## Choosing the biaxial strain in the (001) plane for a set volume per atom in CuAg2Sn (Pmn2_1)

The question is which biaxial strain in the (001) plane brings the volume per atom of CuAg2Sn (Pmn2_1) to 17.155 Å³ within 0.007 Å³. It is answered by runs with PET-MAD-S 1.6 in UPET. The available settings are limited to -1.5, -1, -0.5 and 0 %.

At 0 %, the first calculation gives 17.255 Å³. So far the value is too high. It is known that stretching a crystal usually gives it more volume. This points to -1 % as the next setting. The result is 17.156 Å³. This meets the target of 17.155 Å³. The search took two runs.